## Searching crystals that contain silicon for a wanted minimum direct gap

Which of 13 crystals that contain silicon has a minimum direct gap of 1.157 eV, within 0.200 eV? The minimum direct gap was calculated with TASK in GPAW 26.7.0, one candidate at a time. The geometries used here come from an earlier relaxation with PBE, not with the method that produced the tabulated values. The table below gives the mean atomic mass of each candidate, which is known beforehand.

```
candidate,structure,mean atomic mass (u)
Zr2TiSiO8,I-4m2,32.2
Cr2MoSi6,C222,40.9
Si3GeC4,P3m1,25.6
Si3PbC4,P3m1,42.4
Zr3Si3N8,R3,33.6
SiGe,C2/c,50.4
Zr2TiSiO8,Cmm2,32.2
Si5Ge5Sn2,P3m1,61.7
Zr2HfSiO8,P-4m2,43.1
TiSiC2,R3m,25.0
ZrHfSi2O8,I-4m2,37.8
Si14GePb,P-42m,42.1
SrY2Si2,P4mm,64.3
```

Earlier data on crystals that contain silicon point the way here. Those with a higher mean atomic mass mostly show a smaller minimum direct gap. The first candidate is Zr2TiSiO8 (Cmm2), whose minimum direct gap comes out at 3.023 eV. Since the value is too high, the next candidate should have a higher mean atomic mass. That is Si3PbC4, at 42.4 u, and it yields 1.463 eV. Drawing a straight line through the two most recent results gives a mean atomic mass of roughly 44.4 u. Among those left, Zr2HfSiO8 (43.1 u) is nearest, and its result is 3.369 eV. The result for Zr2HfSiO8 moved away from the target, against the rule of thumb, so the mean atomic mass is not all that matters. The search continues. Since the value is too high, the next candidate should have a higher mean atomic mass. That is Si5Ge5Sn2, at 61.7 u, and it yields 0.177 eV. The result lies below the target. We therefore moved to a lower mean atomic mass and tried SiGe (50.4 u), which gives 1.308 eV. This crystal meets the target of 1.157 eV and is the one we wanted. The search took five runs.